Aim: among 9 crystals that contain sulfur, find one with a minimum direct gap of 1.4 eV, within 0.1 eV. Candidates are calculated one by one with LDA in SIESTA. Before these calculations, each structure was relaxed using PBE. The candidates, with their known mean atomic mass:

```
candidate         mean atomic mass (u)
Zn3Cd2SeS4 (R3m)                    63
MgCd2SeS2 (P3m1)                    65
Rb4SeS4 (P-43m)                     61
In4Te2SeS (Cm)                     103
SnPbSeS (R3m)                      109
Cs2Al2SO3 (R-3m)                    50
Zn5SeS4 (R3m)                       53
MgZnSeS (P3m1)                      50
MgZnSeS (R3m)                       50
```

Among crystals that contain sulfur, a higher mean atomic mass has mostly gone with a smaller minimum direct gap in earlier results. The search uses this as a guide, within crystals that contain sulfur.

For MgZnSeS (P3m1), the first candidate, the minimum direct gap is 1.6 eV. Too high. The next candidate should have a higher mean atomic mass, so Zn5SeS4 (53 u) is tried. It gives 1.4 eV. That result meets the target of 1.4 eV, and the search stops after two runs.